We have 9 crystals of two elements and want one whose Debye temperature is 590 K, give or take 20 K. We calculate the Debye temperature for one candidate after another with CHGNet 0.3.0 in the chgnet package.

The mean atomic mass is known for each crystal, and we list it below:

```
candidate    structure  mean atomic mass (u)
Al2O3             R-3c                 20.39
AuPt            P4/mmm                196.03
InP           wurtzite                 72.90
DyAl2      cubic Laves                 72.15
GaAs          wurtzite                 72.32
GaSb          wurtzite                 95.74
TiN          rock salt                 30.94
AlN           wurtzite                 20.49
NbCo3       Cu3Au type                 67.43
```

Among crystals of two elements, a higher mean atomic mass mostly goes with a lower Debye temperature, judging by earlier results. That guides our choice here.

1. We start with InP, and its Debye temperature comes out at 179 K.
2. Too low. We move to a lower mean atomic mass and take Al2O3, whose mean atomic mass is 20.39 u. It gives 880 K.
3. Fitting a straight line to the last two results, we land at a mean atomic mass of roughly 42.11 u. Among those left, TiN is closest with 30.94 u, and it gives 586 K.

Here we find it: this is the crystal we are after.